One of 9 crystals of space group R3 is wanted whose minimum direct gap is 1.9 eV within 0.1 eV. The minimum direct gap comes from LDA runs in SIESTA, one crystal per run. Before the property calculations, each structure was relaxed with r2SCAN.

The mean atomic mass of each candidate, known beforehand, is listed below.

```
candidate  mean atomic mass (u)
Zr3Sn3N8                     53
TiCd2SnO6                    49
Y2AlGaO6                     37
AlGa3O6                      33
Y2GaInO6                     46
Mg2TiSiO6                    22
TaNbAg2O6                    59
Y2GaTlO6                     55
Sc2AlInO6                    33
```

Among crystals of space group R3, a higher mean atomic mass has mostly gone with a smaller minimum direct gap in earlier results, and the search uses this.

Starting with Mg2TiSiO6, the minimum direct gap comes out at 3.4 eV. The result is above the target. We move to a higher mean atomic mass and take Y2AlGaO6 (37 u), which gives 3.6 eV. Against the rule of thumb, the value for Y2AlGaO6 is further from the target. The mean atomic mass is clearly not the whole story. Since that is too high, TaNbAg2O6, with a higher mean atomic mass of 59 u, is next. Result: 1.9 eV. This crystal matches the target value 1.9 eV, so the search stops after three runs.